Here the candidates are 10 crystals that contain germanium, and the target is a shear modulus of 39 GPa within 3 GPa. We compute it with PET-OMAD-S in UPET for one crystal at a time.

From earlier calculations we have the following values of mean nearest-neighbour distance for the candidates.

| candidate | mean nearest-neighbour distance (Å) |
|---|---|
| Pd4SiGe3 (Pm) | 2.47 |
| LiSiGeN3 (Cm) | 1.80 |
| Ca3MgGe2 (Pn-3m) | 3.02 |
| Ge5SnC6 (Cm) | 1.98 |
| BaGaGeH (P3m1) | 2.14 |
| CaRh2Ge2 (I4/mmm) | 2.58 |
| Cd2Ag4GeSnS8 (Pm) | 2.39 |
| Si4GeSnN8 (Pm) | 1.77 |
| MgCdGe2O6 (R3) | 1.93 |
| Ge3SnSe4 (C2/m) | 2.77 |

Earlier results for crystals that contain germanium show that those with a larger mean nearest-neighbour distance mostly have a lower shear modulus. We use this to decide which candidate to try next.

Starting with Ge5SnC6, we find a shear modulus of 124 GPa. The value exceeds the target. Next is Ge3SnSe4, with a larger mean nearest-neighbour distance, namely 2.77 Å. The calculation gives 29 GPa. A straight line through the last two results puts the target at a mean nearest-neighbour distance of about 2.69 Å. Of the crystals left, CaRh2Ge2 comes nearest (2.58 Å), and it gives 53 GPa. At this point the search has to stop. We were aiming for 39 GPa, and the rule we followed, together with what the calculations gave, narrows the mean nearest-neighbour distance to between 2.58 Å and 2.77 Å. No untried candidate sits in that interval. Of all three runs, the one for Ge3SnSe4 came nearest, at 29 GPa.